For Al2CO (R3m), the aim is to find the thickness of a film with (11-20) faces at which the mean nearest-neighbour distance becomes 1.8596 Å, within 0.0010 Å. This was done with PBE, using CP2K. I should say that runs are possible at 4.8, 6.5, 8.1 and 9.7 Å and at nothing in between.

At 6.5 Å, the first calculation gave 1.8702 Å. This is above the target, but a single run doesn't show which way to move. A second run at 8.1 Å gave 1.8805 Å. This was the wrong direction. Trying 4.8 Å on the other side instead gave 1.8603 Å. This result is close enough to 1.8596 Å, so no further runs are needed. The search took three runs in total.